Which of these 13 films with (11-20) faces reaches an electron affinity of 4.18 eV within 0.06 eV? Running them in turn with vdW-DF-C09 in SIESTA. Note on geometry. Relaxed earlier with PBEsol, a different method.

Below is the band gap for every candidate, taken from earlier calculations.

| candidate | crystal structure | film | band gap (eV) |
|---|---|---|---|
| LiTaO3(11-20) | R3c | 10.3 Å | 3.415 |
| Mg3ZnO4(11-20) | R-3m | 6.0 Å | 1.505 |
| GaAs(11-20) | wurtzite | 8.0 Å | 1.464 |
| MgPbSeC(11-20) | R3m | 3.9 Å | 0.626 |
| InBAsP(11-20) | P3m1 | 3.7 Å | 1.077 |
| Pb5Te2Se2S(11-20) | R3m | 8.8 Å | 1.032 |
| Ga3SbP2(11-20) | P3m1 | 8.0 Å | 0.875 |
| MgGeN2(11-20) | P3m1 | 6.4 Å | 1.108 |
| Al3Ga2AsP4(11-20) | R3m | 7.8 Å | 1.188 |
| ScAlO3(11-20) | R3c | 10.1 Å | 3.886 |
| MgZn4Se4S(11-20) | R3m | 8.0 Å | 2.421 |
| ScAlN2(11-20) | P3m1 | 10.0 Å | 2.310 |
| ZnSiBiAs(11-20) | R3m | 8.3 Å | 0.265 |

For films with (11-20) faces, a larger band gap mostly goes with a smaller electron affinity. That is from earlier results. We use it to pick the next candidate.

1. Began with InBAsP(11-20), which gives 4.29 eV.
2. The value is too high. With a larger band gap of 1.188 eV, Al3Ga2AsP4(11-20) is next and gives 4.22 eV.

This crystal is the one we wanted. Search done after two runs.